Among 11 films with (010) faces, we look for one with an ionisation energy of 4.838 eV, within 0.070 eV. We calculate candidates one by one with PBEsol in the unnamed code. The next table collects the band gap for each candidate, as found in earlier calculations.

```
candidate,crystal structure,film,band gap (eV)
Ge2BiSbTe5(010),Cm,12.1 Å,0.504
Si2CN4(010),P2_1/m,4.1 Å,0.724
Ga5SbAs4(010),Cm,8.1 Å,0.834
Ba2LaTaO6(010),C2/m,9.1 Å,2.197
Sc2TiSiO7(010),Cm,13.0 Å,3.840
Zn2SeS(010),Cm,9.7 Å,2.074
GaIn3As4(010),Cm,10.6 Å,0.713
In3BiS6(010),P2_1/m,3.9 Å,1.807
AlGa3P2N2(010),Cm,8.8 Å,1.280
YNbO4(010),C2/c,16.4 Å,3.296
Mg2TaN3(010),C2/m,13.9 Å,0.255
```

The choice follows a trend seen in earlier results for films with (010) faces. Those with a larger band gap mostly have a higher ionisation energy.

The first candidate is YNbO4(010). It gives 7.114 eV. The value is too high. Next comes Mg2TaN3(010), whose band gap of 0.255 eV is smaller, and it gives 4.602 eV. Joining the last two results with a straight line, we expect the target near a band gap of 0.541 eV. The nearest candidate left is Ge2BiSbTe5(010), with 0.504 eV. It yields 4.590 eV. The result for Ge2BiSbTe5(010) moves away from the target, against the rule of thumb, so the band gap does not decide everything. Since the value lies below the target, we move to a larger band gap and take Ga5SbAs4(010), at 0.834 eV. It yields 4.864 eV. That value matches the target, 4.838 eV, and the search ends after four runs.